The task was to determine the pressure that brings the change in volume per atom of GaAs (zinc blende) to −2.54 % within 0.30 %. I used Tersoff in LAMMPS for this. Runs are possible only at the following settings: 2, 4, 6 and 8 GPa.

A first run at 4 GPa gave a value of −4.76 %. This value is too low. As one run does not show which way to go, I tried 6 GPa next, which gave −6.74 %. Drawing a straight line through the last two results, one arrives at about 1.8 GPa. The closest setting available is 2 GPa, and it gave −2.54 %. With this result the target is met within the tolerance, after three runs.